Our task is to find, among 8 crystals of space group Cm, a crystal whose band gap is 1.04 eV, within 0.04 eV. Each candidate is calculated in turn with PW91, using SIESTA 5.4.2. The crystal structures used here had been relaxed beforehand with PBEsol.

The table below lists the mean atomic mass of each candidate, which is already known.

| candidate | mean atomic mass (u) |
|---|---|
| Ga6PN5 | 43.3 |
| Al4BSb2As3 | 58.7 |
| GaB2PN2 | 25.1 |
| Na2Ag2Sb4Se7S | 83.4 |
| Si4Ge2Sn3C5 | 48.1 |
| InB2PN2 | 32.6 |
| AlB2PN2 | 17.9 |
| GaInN2 | 53.1 |

Among crystals of space group Cm, a higher mean atomic mass has mostly gone together with a smaller band gap in earlier results, and this guides our choice.

1. The first candidate is Na2Ag2Sb4Se7S, and its band gap comes out as 0.00 eV.
2. This is too low, so we turn to a crystal with a lower mean atomic mass: InB2PN2, whose mean atomic mass is 32.6 u. It gives 0.81 eV.
3. Joining the last two results by a straight line, we expect the target at a mean atomic mass near 18.2 u. The closest remaining candidate is AlB2PN2 (17.9 u), which gives 1.02 eV.

The search is finished, since this crystal comes close enough to 1.04 eV. It took three runs.